The aim is to find, among 10 crystals that contain germanium, one whose mean nearest-neighbour distance equals 2.52 Å within 0.02 Å. Candidates are calculated one at a time with GFN1-xTB, using tblite. The mean atomic mass of each candidate is already known and is listed below.

```
candidate     structure  mean atomic mass (u)
Si2Ge3C3            R3m                 38.76
Si3Ge2PbC2           Cm                 57.59
SiGe        zinc blende                 50.36
Si3Ge13            P3m1                 64.28
Si3Ge3Sn4           R3m                 77.70
Si3Ge2SnC2          R3m                 46.53
SiGeSn             Pmm2                 73.14
Si7Ge4Sn3            Cm                 60.23
Si5Ge5SnC            Pm                 52.86
Si2GeSn            Pmm2                 61.88
```

Earlier results for crystals that contain germanium link a higher mean atomic mass to a larger mean nearest-neighbour distance in most cases, and the candidates are chosen accordingly. For Si3Ge2PbC2, the first candidate, the mean nearest-neighbour distance comes out as 2.09 Å. To raise the result, we select Si3Ge3Sn4, with a higher mean atomic mass of 77.70 u. Its value is 2.55 Å. Linear estimation from the last two results points to a mean atomic mass of about 76.39 u. We take SiGeSn, whose mean atomic mass of 73.14 u is the closest available, and obtain 2.52 Å. The search is thus complete after three runs, with this crystal as the result.